## Finding the right biaxial strain in the (001) plane for a chosen band gap in YIn2N3 (C2/c)

We look for the biaxial strain in the (001) plane that gives YIn2N3 (C2/c) a band gap of 1.152 eV, within 0.010 eV. Each run is a BLYP calculation in SIESTA. The atom positions and cell shapes come from an earlier relaxation with r2SCAN. Runs were possible at a fixed set of settings only. These were -4.5, -3, -1.5 and 0 %.

The first run is at 0 %. It gives 0.928 eV. A value that is too low at an end of the range leaves just one direction to go. So the search moves to -1.5 %. This run gives 1.057 eV. A linear estimate from the last two results points to about -2.6 %. We run the closest setting, -3 %, and get 1.146 eV. The value is within the tolerance. No further runs are needed.